# Adjustment of strain along [001] under uniaxial stress to reach a prescribed mean nearest-neighbour distance for HfTiNb2O8 (Cmm2)

Sought is the strain along [001] under uniaxial stress at which HfTiNb2O8 (Cmm2) has a mean nearest-neighbour distance of 2.0068 Å, within 0.0009 Å. Calculations with PBEsol in VASP are used. Runs are restricted to -3, -1.5, 0, +1.5 and +3 %, and no other settings can be used.

At 0 %, a value of 2.0127 Å is obtained. It is known that stretching a crystal usually moves its atoms apart. With the current value too high, -1.5 % was therefore chosen next, and 2.0089 Å was obtained.

Linear estimation from the last two runs gives about -2.3 %. The run is made at -3 %, the closest available, with the result 2.0045 Å. The search ends without a match. The results for -3 % and -1.5 %, which are adjacent settings, bracket 2.0068 Å, yet both fall outside the tolerance. -1.5 % comes closest, at 2.0089 Å. Linear interpolation places the target at roughly -2.2 %.